Screening sheets that contain selenium for a chosen electron affinity

I go through 16 sheets that contain selenium one by one, calculating the electron affinity with PBEsol in VASP, until one is within 0.10 eV of 3.78 eV. Table of band gap for the candidates, taken from earlier calculations:

```json
[
  {"candidate": "Zr2Hf4Se7S5", "band gap (eV)": 0.60},
  {"candidate": "ZrSnSe2S2", "band gap (eV)": 0.00},
  {"candidate": "W3Te2Se4", "band gap (eV)": 1.43},
  {"candidate": "Bi6TeSe3S5", "band gap (eV)": 0.91},
  {"candidate": "Cs2Se", "band gap (eV)": 1.47},
  {"candidate": "Zr2TiSe3S3", "band gap (eV)": 0.19},
  {"candidate": "Bi4Se3S3", "band gap (eV)": 0.99},
  {"candidate": "GeSnSb4Te4Se4", "band gap (eV)": 0.18},
  {"candidate": "ZrHf4Se10", "band gap (eV)": 0.38},
  {"candidate": "NbSeSI2", "band gap (eV)": 1.35},
  {"candidate": "TaHgSeS2", "band gap (eV)": 1.62},
  {"candidate": "CdBiSe2Cl", "band gap (eV)": 0.76},
  {"candidate": "HfSnSeS3", "band gap (eV)": 0.00},
  {"candidate": "Bi6Sb2Se11S", "band gap (eV)": 0.68},
  {"candidate": "TaReSe4", "band gap (eV)": 1.22},
  {"candidate": "PbBi2Se4", "band gap (eV)": 0.85}
]
```

For sheets that contain selenium, earlier results suggest that the electron affinity is mostly smaller where the band gap is larger. I pick candidates on that basis. I start with ZrSnSe2S2: 6.24 eV. Since the value is too high, I pick Bi6TeSe3S5, whose band gap is larger at 0.91 eV. Result: 5.06 eV. That is above the target. I move to a larger band gap and take Cs2Se (1.47 eV), which gives 0.96 eV. A straight line through the last two results puts the target at a band gap of about 1.08 eV. Of the candidates left, Bi4Se3S3 is nearest (0.99 eV), and it gives 3.84 eV. That is the one. I stop here.